For AlTe (rock salt), the question was at which share of Te replaced by S its mean nearest-neighbour distance would equal 2.773 Å, within 0.020 Å. It was answered with r2SCAN calculations run in VASP 6.6.1. The settings open to the runs were limited to 0, 25, 50, 75 and 100 %.

A first run was made at 100 %, giving 2.576 Å. Starting from an extreme setting gave a value that was too low. With every remaining setting on one side, 75 % was tried next, and the result was 2.688 Å. A straight line through the last two runs reached the target at about 56 %. The nearest available setting was 50 %, which gave 2.765 Å. The result matched the target of 2.773 Å within the tolerance, and no further runs were made.